**A worked search: the maximum zone-centre phonon frequency without LO shift of crystals that contain indium**

Which of 14 crystals that contain indium had a maximum zone-centre phonon frequency without LO shift of 622.4 cm⁻¹, within 20.0 cm⁻¹? To find out, we calculated the maximum zone-centre phonon frequency without LO shift of one candidate at a time, using PET-OMAD-S in UPET.

The table below lists the mean atomic mass of each candidate, which was already known before the search.

```
candidate,mean atomic mass (u)
Ba2InPO6 (P4/mmm),51.64
AlIn3As4 (P-43m),83.89
In2CuAsTe2 (I-4m2),103.88
InBSbAs (R3m),80.58
ZrIn2S2N2 (P-6m2),59.00
Al5In2Sb2As5 (R3m),70.19
NaInS2 (I-42d),50.48
GaInO3 (R3c),46.51
InAu2Bi3 (P4/mmm),189.28
Al2In2BiAs3 (Amm2),89.67
AlGa3In4N8 (Pm),50.47
In2Cd (antifluorite),114.02
Ga2InAsP2 (I-4m2),65.19
Al4In3Sb4As3 (R3m),83.16
```

Among crystals that contain indium, a higher mean atomic mass had mostly gone together with a lower maximum zone-centre phonon frequency without LO shift in earlier results. This pattern helped us decide which candidate to try.

Our first calculation was for NaInS2, which gave 327.0 cm⁻¹. The last value was too low, so we looked for a lower mean atomic mass. With 46.51 u, GaInO3 fit, and it gave 626.1 cm⁻¹. This crystal met the target of 622.4 cm⁻¹ within the tolerance, so we stopped.